This section concerns the strain along [1-100] under uniaxial stress needed for the volume per atom of Lu4ScAl2GaO12 (R3) to reach 11.65 Å³, within a tolerance of 0.01 Å³. I ran SevenNet-0 calculations in SevenNet 0.13.0 at successive settings. Calculations can be carried out only at the following settings: -1.2, 0, +1.2 and +2.4 %.

My first run used 0 % and gave a value of 11.69 Å³.

Given that stretching a crystal usually gives it more volume, and that the value so far was too high, the appropriate next setting was −1.2 %. At this setting I found 11.65 Å³.

This is close enough to 11.65 Å³ to fall within the tolerance, so no further runs were needed.